## Biaxial strain in the (010) plane as a handle on the volume per atom of GeSnSb4Se8 (Cm)

For GeSnSb4Se8 (Cm), we want the biaxial strain in the (010) plane that gives a volume per atom of 25.6 Å³ within 0.1 Å³. Calculations with PBEsol in VASP 6.6.1 settle this. The set of possible settings is limited to -3, -1.5, 0, +1.5 and +3 %.

We start at 0 % and obtain 27.0 Å³. The current result is too high. We know that stretching a crystal usually gives it more volume, so we move to −1.5 %, and the value there is 26.3 Å³. A linear estimate from the last two runs puts the target near −3.0 %. We run at −3 %, the closest setting available, and get 25.6 Å³. That is within the tolerance, which ends the search after three runs.